The lattice parameter a of MoSe2 (single layer) is to be brought to 3.1870 Å, within 0.0070 Å, by adjusting the share of Se replaced by S. Each setting is calculated with PBE using VASP. Calculations are available only at the following settings: 0, 16.7, 50, 83.3 and 100 %.

The first setting tried is 83.3 %, and the value there is 3.2041 Å.

This is too high, and one run does not show which way to move, so a second run is made at 50 %. It gives 3.2473 Å.

A linear estimate based on the last two runs gives about 96 %. Taking the nearest available setting, 100 %, the result is 3.1831 Å.

This value is acceptable, being within the tolerance, and the search concludes with three runs in all.